**Adjusting biaxial strain in the (001) plane to bring ZrHfTiN3 (Imm2) to a target volume per atom**

Question: at which biaxial strain in the (001) plane does the volume per atom of ZrHfTiN3 (Imm2) reach 10.94 Å³, within 0.02 Å³? I answer it with PET-MAD-S 1.6 calculations in UPET 0.3.1. Runs are possible at -1.6, -0.8, 0, +0.8 and +1.6 % only, so I have to work with those points.

Run 1, at 0 %, gives 11.18 Å³.

The last result is too high, and stretching a crystal usually gives it more volume. I therefore chose -0.8 % as the next setting. Result: 11.07 Å³.

Drawing a straight line through the last two results, I expect the target near -1.75 %. I run the closest setting, -1.6 %, and get 10.95 Å³.

This is close enough to 10.94 Å³, and the search ends.

Below is each run from the steps above, kept in the order I carried them out.

```
strain (%)  volume per atom (Å³)
0                          11.18
-0.8                       11.07
-1.6                       10.95
```